Calculations with revPBE+D3(BJ) in the unnamed plane-wave code were used to find the biaxial strain in the (001) plane at which the volume per atom of SnO2 (I4_1/amd) came to 13.96 Å³, to within 0.02 Å³. Runs were available for -1.2, 0, +1.2 and +2.4 %, and only for these.

Starting at −1.2 %, the calculation returned 13.82 Å³. +1.2 % was run next and gave 14.10 Å³. It lay on the side indicated by physics, since stretching a crystal usually gives it more volume and the value so far had been too low. A straight line through the last two runs reached the target at about 0.0 %. The nearest available setting was 0 %, which gave 13.95 Å³. With this the target of 13.96 Å³ was met within the tolerance, and the search stopped.